## Among films with (11-20) faces that contain carbon, one crystal with the wanted work function

Calculations with PBE in GPAW 26.7.0 are made for one candidate after another, to find which of 9 films with (11-20) faces that contain carbon has a work function of 4.00 eV within 0.06 eV. For each candidate, previous calculations provide the mean nearest-neighbour distance, as shown below.

<table>
<tr><th>candidate</th><th>crystal structure</th><th>film</th><th>mean nearest-neighbour distance (Å)</th></tr>
<tr><td>NbSiC2(11-20)</td><td>R3m</td><td>8.0 Å</td><td>1.9134</td></tr>
<tr><td>SiC2(11-20)</td><td>P3m1</td><td>4.4 Å</td><td>1.6457</td></tr>
<tr><td>TiMoC(11-20)</td><td>P3m1</td><td>4.5 Å</td><td>2.0393</td></tr>
<tr><td>TiNbAlC(11-20)</td><td>P-6m2</td><td>4.6 Å</td><td>2.2384</td></tr>
<tr><td>Ta3V2C5(11-20)</td><td>–</td><td>8 Å, V at the surface</td><td>2.0987</td></tr>
<tr><td>Hf5Nb3W2C10(11-20)</td><td>–</td><td>8 Å, W at the surface</td><td>2.1511</td></tr>
<tr><td>ZrNbC2(11-20)</td><td>R-3m</td><td>9.7 Å</td><td>2.1757</td></tr>
<tr><td>SiC(11-20)</td><td>R-3m</td><td>6.2 Å</td><td>1.6796</td></tr>
<tr><td>GeSnC2(11-20)</td><td>R3m</td><td>6.8 Å</td><td>1.7709</td></tr>
</table>

Previous calculations on films with (11-20) faces that contain carbon show a tendency for the work function to be smaller when the mean nearest-neighbour distance is larger, and this informs the selection. For the first candidate, GeSnC2(11-20), the work function is found to be 4.24 eV. Since the result is too high, NbSiC2(11-20) is chosen next for its larger mean nearest-neighbour distance of 1.9134 Å. The result is 3.96 eV. This lies within the tolerance of the target, and the crystal is the one looked for. The search ends after two runs.